To locate the thickness of a film with (001) faces giving a band gap of 1.46 eV (within 0.09 eV) for ThS2 (Pnma), a series of PBEsol calculations was run in VASP. The grid of settings comprised 4.3, 8.6, 12.8 and 17.1 Å only.

The search began at 17.1 Å, where the value was 1.25 eV. Since the result from the extreme setting used first was too low, all remaining candidates lay on one side of it. The run with 12.8 Å followed and yielded 1.49 eV. This lay close enough to the target of 1.46 eV, and the search stopped after two runs.